We want to find the biaxial strain in the (001) plane at which the electronic permittivity of BaSrTi2O6 (P4mm) reaches 6.1, within 0.1. To answer this, we run PBEsol calculations in VASP. The settings open to us are limited to -1.5, 0, +1.5 and +3 %, so only these can be considered.

Our starting point is 0 %. There the result is 6.3.

The result exceeds the target, and we do not yet know which way to go. So we try −1.5 %, where the value is 6.1.

With this, the target of 6.1 is met within the tolerance, and we stop.